Which of 12 crystals that contain nitrogen has a band gap of 3.0 eV, within 0.2 eV? The band gap is calculated for one candidate at a time with HSE06@PBE in GPAW 26.7.0. The calculations start from structures relaxed beforehand with r2SCAN. The following table gives the known mean atomic mass of every candidate.

| candidate | structure | mean atomic mass (u) |
|---|---|---|
| Mg2NCl | R-3m | 25 |
| Ta3NbN4 | C2 | 86 |
| NbNO | C2/m | 41 |
| AlGaIn4N6 | P3 | 53 |
| Ta3N5 | Imm2 | 77 |
| Ga5P4N | Imm2 | 49 |
| Y2GaInN4 | Pm | 52 |
| AlNO4 | I-4 | 17 |
| Al2BN3 | P3m1 | 18 |
| InAlN2 | Pna2_1 | 42 |
| Li14P2N6O3 | P-3 | 12 |
| YGaN2 | P-4m2 | 47 |

Among crystals that contain nitrogen, a higher mean atomic mass has mostly gone with a smaller band gap in earlier results, and the choice is guided by this.

YGaN2 is taken first. Its band gap is 1.5 eV. The result falls short of the target. The next candidate is therefore Mg2NCl, whose mean atomic mass is lower at 25 u, and it yields 3.7 eV. The value lies above the target, so NbNO, whose mean atomic mass of 41 u is higher, is calculated next, giving 2.9 eV. That result is within the tolerance, and this crystal is therefore the one sought.